The aim is to find, among 10 crystals that contain silicon, one whose formation energy equals −0.8438 eV/atom within 0.0900 eV/atom. Candidates are calculated one at a time with PBEsol, using Quantum ESPRESSO. Values of mean nearest-neighbour distance for all candidates, known from earlier calculations, are collected in the table below.

| candidate | structure | mean nearest-neighbour distance (Å) |
|---|---|---|
| Ti3TaSi3Ge | Pm | 2.57 |
| SnSiO4 | I-4 | 1.68 |
| TiSi3O8 | Cmmm | 1.79 |
| Al2Ru3Si | P-3m1 | 2.53 |
| Hf2TiSiO8 | Cmm2 | 1.89 |
| Ti2TaMoSi4 | Pmm2 | 2.60 |
| ZrIr2MoSi2 | Pmn2_1 | 2.48 |
| SiO2 | Pnma | 1.65 |
| Ta2VRu3Si3 | Amm2 | 2.47 |
| Pd5PtSi3 | Amm2 | 2.44 |

Earlier results for crystals that contain silicon link a larger mean nearest-neighbour distance to a higher formation energy in most cases, and the candidates are chosen accordingly.

As the first candidate, Ti2TaMoSi4 has a formation energy of −0.4591 eV/atom. This is above the target, so a crystal with a smaller mean nearest-neighbour distance is next: Ta2VRu3Si3, with 2.47 Å. It gives −0.6162 eV/atom. Being above the target, the result calls for a smaller mean nearest-neighbour distance. The next candidate, Pd5PtSi3 at 2.44 Å, gives −0.7635 eV/atom. This matches the target of −0.8438 eV/atom, so the search ends with this crystal.